For ScS (rock salt), the strain along [110] under uniaxial stress is adjusted until the Fermi velocity comes to 7.501 ×10⁵ m/s, within 0.008 ×10⁵ m/s. The Fermi velocity is calculated with PBEsol in the unnamed plane-wave code. Runs are available only at 0, +0.75, +1.5 and +2.25 %.

The first setting is +1.5 %. It gives 7.441 ×10⁵ m/s. This is below the target. A second run at +2.25 % is needed to see the trend. It gives 7.391 ×10⁵ m/s. From a straight line through the last two runs, the target lies at about +0.60 %. At +0.75 %, the nearest setting, the result is 7.495 ×10⁵ m/s. The search finished after three runs. The last result is within the tolerance.